Biaxial strain in the (110) plane and the Poisson's ratio of CdS (zinc blende)

We search for the biaxial strain in the (110) plane that brings the Poisson's ratio of CdS (zinc blende) to 0.3637 within 0.0010, using PBEsol in Quantum ESPRESSO. We can run calculations only at 0, +0.75, +1.5 and +2.25 %.

At 0 %, the first run yields 0.3705.

The search opens at the extreme end of the range, and the result there is too high. That leaves settings on one side only. We run +0.75 % next and obtain 0.3642.

That meets the target of 0.3637 within the tolerance, and the search stops.